Biaxial strain in the (010) plane as a control on the density of PtSeS (C2/m)

We ask at which biaxial strain in the (010) plane the density of PtSeS (C2/m) reaches 8.424 g/cm³, within 0.030 g/cm³, and answer this with PBE+D3(BJ) calculations in VASP. Calculations are available only at the following settings: 0, +1.5, +3 and +4.5 %.

Starting at 0 %, the result is 9.011 g/cm³.

The current value is too high, and the physics offers a clear guide here: stretching a crystal usually lowers its density. Following this, the search turns to +3 %, where the value is 8.612 g/cm³.

The last two runs, joined by a straight line, point to roughly +4.4 %. At +4.5 %, the closest setting available, the value is 8.421 g/cm³.

That result is close enough to the target, so no further runs are needed. In total the search took three runs.

For reference, all of these runs are collected in the following table in the order they were made.

```
strain (%)  density (g/cm³)
0                     9.011
3                     8.612
4.5                   8.421
```